### KOs2S6 (Fd-3m): reaching a target density by varying the pressure

The task is to find the pressure at which KOs2S6 (Fd-3m) has a density of 4.554 g/cm³. A deviation of 0.040 g/cm³ is allowed. Each run uses PET-OMat-S in UPET 0.3.1. The calculations can be done only at 0, 2, 4 and 8 GPa.

We begin with 8 GPa. This gives 5.274 g/cm³. So far the result is too high. Since pressure raises the density, we move to 2 GPa. The result is 4.737 g/cm³. By a straight line through the last two points, the target lies at about 0.0 GPa. We run at 0 GPa, the nearest setting. This gives 4.574 g/cm³. The tolerance is met. The search took three runs in total.